Using VASP with PBEsol, we searched for the pressure that brought the bulk modulus of InP (zinc blende) to 76.2 GPa, within a tolerance of 1.0 GPa. Only the settings 0, 2, 4 and 6 GPa were available for the calculations.

We started at 0 GPa and obtained 66.7 GPa. With the first result too low at an end of the available range, all remaining candidates lay on a single side. 4 GPa was tried next and gave 84.4 GPa.

Drawing a straight line through the last two points gave an estimate of about 2.1 GPa. The nearest available setting was 2 GPa, which gave 75.9 GPa. With this value within the tolerance, the search ended.

The runs were performed in the sequence given in the following table.

```
pressure (GPa)  bulk modulus (GPa)
0                             66.7
4                             84.4
2                             75.9
```